The volume per atom of Ge3N4 (P6_3/m) is to be brought to 12.34 Å³, within 0.03 Å³. The required biaxial strain in the (0001) plane is found by runs with PBEsol, done in the unnamed plane-wave code. Only the settings -1.5, -0.75, 0, +0.75 and +1.5 % are available for runs.

First, 0 % is tried. It gives 12.39 Å³. The present value is too high. The side to search is set by a known relation: stretching a crystal usually gives it more volume. Accordingly −1.5 % is used. It yields 12.11 Å³.

One result at −1.5 % and one at 0 % enclose the target. So the next run is made at −0.75 %, giving 12.24 Å³. No setting meets the tolerance. The target of 12.34 Å³ lies between the results of −0.75 % and 0 %, which are neighbours among the available settings. Neither result is close enough. The nearest is obtained with 0 %, at 12.39 Å³. A straight line between the two results reaches the target at about −0.25 %.